Finding the biaxial strain in the (0001) plane that gives Mn3TeO6 (R-3) its target mean nearest-neighbour distance

The question for Mn3TeO6 (R-3) is at which biaxial strain in the (0001) plane its mean nearest-neighbour distance reaches 2.010 Å, within 0.001 Å. We are answering it with MACE-MPA-0 calculations in MACE 0.3.16. We can carry out the calculations at -2, -1, 0, +1 and +2 %, and at no other settings.

First up is the run at 0 %, which gives 2.021 Å. Our current value is too high, and stretching a crystal usually moves its atoms apart. That tells us which side to search, so the next setting was −1 %, giving 2.018 Å. We are heading the right way and need to go further, so the next run is at −2 %. It comes out at 2.011 Å. This meets the target of 2.010 Å within the tolerance, and the search is finished.